For GeSnTe2 (single layer), the biaxial strain in its plane is sought at which an effective hole mass of 0.235 mₑ is obtained, with a tolerance of 0.007 mₑ. All runs were carried out with revPBE in PySCF 2.15.1. The crystal structures were relaxed beforehand with PBEsol. The settings accessible to the calculations are restricted to 0, +1, +2 and +4 %.

The search is started at 0 %, which yields 0.086 mₑ. Since the value at the extreme setting used first was too low, the search was continued on the only remaining side, with +1 %. A value of 0.106 mₑ was obtained. Since the last step was in the right direction but insufficient, the setting is moved on to +4 %, giving 0.230 mₑ. This is within the tolerance of the target, 0.235 mₑ, and the search was ended after three runs.